# Finding a wanted Young's modulus among crystals that contain gallium

The aim is to find which of 11 crystals that contain gallium has a Young's modulus of 83.3 GPa, within 3.0 GPa. The Young's modulus is calculated with r2SCAN+D4 in the unnamed plane-wave code, one candidate at a time.

Values of the volume per atom for the candidates are known from earlier calculations and are collected below.

| candidate | structure | volume per atom (Å³) |
|---|---|---|
| Ga3InSe2S2 | P3m1 | 24.383 |
| Ga4TeSe2S | P3m1 | 25.300 |
| Ga2TeSe | P-6m2 | 27.655 |
| GaAlAs2 | R3m | 22.575 |
| Ga3InAs4 | P-43m | 23.842 |
| GaInAs2 | P-4m2 | 25.230 |
| Ga4AsP3 | Amm2 | 20.600 |
| GaAs | zinc blende | 22.467 |
| Al2GaInS6 | R3 | 18.422 |
| Ga2SeS | P-6m2 | 23.142 |
| GaIn3BiAs3 | Amm2 | 29.072 |

Earlier results for crystals that contain gallium indicate that the volume per atom and the Young's modulus mostly move in opposite directions. Candidates with a larger volume per atom are therefore expected to have a lower Young's modulus.

The first candidate is Ga2TeSe, whose Young's modulus comes out as 42.6 GPa. The value falls short of the target. The next choice is Ga3InAs4, which has a smaller volume per atom of 23.842 Å³, and the calculation gives 104.2 GPa. The last two results, joined by a straight line, indicate a volume per atom of about 25.136 Å³. The next candidate is therefore GaInAs2, whose volume per atom of 25.230 Å³ is closest, and the calculation gives 92.5 GPa. From the last two results, a linear estimate puts the target at a volume per atom of about 26.321 Å³. The best match among the remaining candidates is Ga4TeSe2S, with 25.300 Å³. It gives 46.0 GPa. The search ended without a match. Judging from the results so far and the rule that guided the search, the sought crystal should have a volume per atom between 25.230 Å³ and 25.300 Å³, but none of the untried candidates falls in that range. The closest result, 92.5 GPa, belonged to GaInAs2.